The search covers 15 crystals of space group I4_1/amd. Target: a band gap of 4.15 eV, tolerance 0.30 eV. Each candidate is calculated separately with r2SCAN in the unnamed plane-wave code. For each candidate, mean nearest-neighbour distance is already available from earlier calculations:

```
candidate  mean nearest-neighbour distance (Å)
YPO4                                     1.670
LuPO4                                    1.660
LaPO4                                    1.701
PtRh                                     2.736
ZrTiC2                                   2.222
WPbO4                                    1.908
TiSiS4                                   2.182
Sc2O                                     2.192
CaHfN2                                   2.220
SrCu2O2                                  1.956
Ti2N                                     2.046
LiAg                                     2.809
ScPO4                                    1.641
Sc2C                                     2.264
ThCl4                                    2.731
```

For crystals of space group I4_1/amd, earlier results show that those with a larger mean nearest-neighbour distance mostly have a smaller band gap. The next candidate is chosen on this basis.

The search starts with SrCu2O2, which gives 2.12 eV.

The last value is too low. Moving to a smaller mean nearest-neighbour distance, the next candidate is YPO4, with 1.670 Å. It gives 6.59 eV.

By a linear estimate from the last two results, the target lies at a mean nearest-neighbour distance near 1.826 Å. WPbO4, at 1.908 Å, is the closest remaining candidate and gives 4.02 eV.

This crystal is the one sought. The search is complete.